The lattice parameter b of Ni2Pd (Immm) as a function of share of Ni replaced by Pt, and where it hits the target

We look for the share of Ni replaced by Pt that brings the lattice parameter b of Ni2Pd (Immm) to 3.636 Å, within 0.006 Å, calculating each setting with MACE-MPA-0 in MACE. The settings available for the runs are 0, 5.56, 10 and 25 %, and no others.

The first run, at 25 %, gives 3.702 Å.

The value from the first run, made at the extreme setting, is too high. With only one direction left, we take 5.56 % next. The result is 3.616 Å.

The linear estimate from the last two runs puts the target near 10.1 %. We run at 10 %, the closest setting available, and get 3.633 Å.

The value lies within the tolerance of the target, so no further runs are needed.